Maximum zone-centre phonon frequency without LO shift among crystals of three elements

The question here is which of 12 crystals of three elements reaches a maximum zone-centre phonon frequency without LO shift of 462.26 cm⁻¹, give or take 10.00 cm⁻¹. We calculated the maximum zone-centre phonon frequency without LO shift one candidate at a time, using MACE-MPA-0 in MACE. Earlier calculations give us the mean nearest-neighbour distance of each candidate, listed in the following table.

```
candidate     structure  mean nearest-neighbour distance (Å)
Fe2PI              R-3m                                 2.45
CdCoO2              R3m                                 2.05
CaSO4              Cmcm                                 1.63
MnFe2Ni5           Cmmm                                 2.51
NbCu6Mo          P4/mmm                                 2.58
Ni3PdSi4           Amm2                                 2.37
RuBiO3              R3c                                 2.14
CoNi2Pt            C2/m                                 2.53
ZnAlC      half-Heusler                                 2.28
HgPb2Se3           Immm                                 2.97
HfIrAs     half-Heusler                                 2.65
Al2SbP             P3m1                                 2.46
```

To pick candidates, we used a trend from earlier results for crystals of three elements. There, a larger mean nearest-neighbour distance mostly comes with a lower maximum zone-centre phonon frequency without LO shift.

We started with CdCoO2, which gives 513.21 cm⁻¹.

The value is above the target, so we picked ZnAlC, which has a larger mean nearest-neighbour distance (2.28 Å). Its result is 224.39 cm⁻¹.

From a straight line through the last two results, the target lies at a mean nearest-neighbour distance of about 2.09 Å. The nearest candidate left is RuBiO3, with 2.14 Å, giving 466.19 cm⁻¹.

Since this is within the tolerance of the target, we can stop here.